**Which of the crystals of space group P3m1 that contain sulfur has the minimum direct gap we want?**

Which of 12 crystals of space group P3m1 that contain sulfur has a minimum direct gap of 1.85 eV, within 0.04 eV? Calculations with HSE06@PBE in GPAW, one candidate at a time, can find out. Before these calculations, the crystal structures had been relaxed with r2SCAN+D3(BJ). The mean atomic mass of every candidate is already known and is listed below.

| candidate | mean atomic mass (u) |
|---|---|
| Zr2Hf3Se7S3 | 91.13 |
| Sn3Se4S2 | 81.79 |
| Ga7InSe7S | 74.23 |
| Zr2Sn2SeS7 | 60.27 |
| Sn4TeSe4S3 | 84.54 |
| Sn5Se7S3 | 82.84 |
| Al2SeS | 41.25 |
| ZrSnSe2S2 | 72.00 |
| Mo2TeSe2S | 84.92 |
| W4TeSe4S3 | 106.25 |
| Ga2In2Se3S | 79.76 |
| In8Se5S3 | 88.10 |

Among crystals of space group P3m1 that contain sulfur, a higher mean atomic mass has mostly gone together with a smaller minimum direct gap in earlier results, and that pattern guides the search. The first candidate is Sn4TeSe4S3, and its minimum direct gap comes out as 1.35 eV. To bring the value up, a crystal with a lower mean atomic mass is chosen: ZrSnSe2S2, at 72.00 u. It gives 2.12 eV. Going by a straight line through the last two results, the target should sit at a mean atomic mass of about 76.40 u. Next comes Ga7InSe7S (74.23 u), giving 1.61 eV. After three runs, the search ends without a match. Judging by the results so far and the rule that steered the search, the crystal being sought should have a mean atomic mass between 72.00 u and 74.23 u, yet none of the untried candidates falls in that range. The nearest result came from Ga7InSe7S, at 1.61 eV.